# Screening crystals that contain hafnium for a target volume per atom

The task is to find, among 13 crystals that contain hafnium, a crystal whose volume per atom is 13.569 Å³ within 0.400 Å³. Each candidate is calculated in turn with PBEsol, using VASP 6.6.1.

Each candidate's mean atomic mass is available in advance, and the values are set out below.

```
candidate             mean atomic mass (u)
Hf2Ni (antifluorite)                 138.6
HfGa2Co2 (I4/mmm)                     87.2
Sr2ZrHfO6 (Pmma)                      54.1
KLaHfPbO6 (F-43m)                     66.0
Hf2GeSnO8 (Pmmm)                      56.4
HfW2Si3Ge3 (I4mm)                     94.3
Hf6FeSb2 (P-62m)                     152.3
HfTiO4 (I4_1/a)                       48.4
HfCdO3 (R3c)                          67.8
HfNbNi6 (P-6m2)                       77.9
BaNaHfBiO6 (F-43m)                    64.4
HfGe3O8 (P2/m)                        43.7
Hf3Bi2S3 (P-62m)                     131.2
```

Among crystals that contain hafnium, a higher mean atomic mass has mostly gone with a larger volume per atom in earlier results, and this guides which candidate to try. Take Hf3Bi2S3 first. Its calculated volume per atom is 23.283 Å³. The result is above the target. The next candidate should have a lower mean atomic mass, and HfGe3O8, at 43.7 u, gives 10.154 Å³. Drawing a straight line through the two most recent results, we expect the target near a mean atomic mass of 66.5 u. The closest remaining candidate is KLaHfPbO6, at 66.0 u, which yields 14.226 Å³. The straight line through the last pair of results reaches the target at a mean atomic mass of about 62.4 u. We therefore take BaNaHfBiO6, whose mean atomic mass is 64.4 u, and find 14.149 Å³. Since the value is too high, we choose Sr2ZrHfO6, with a lower mean atomic mass of 54.1 u, and obtain 13.599 Å³. So this is the crystal we were seeking, and no further candidates need be examined.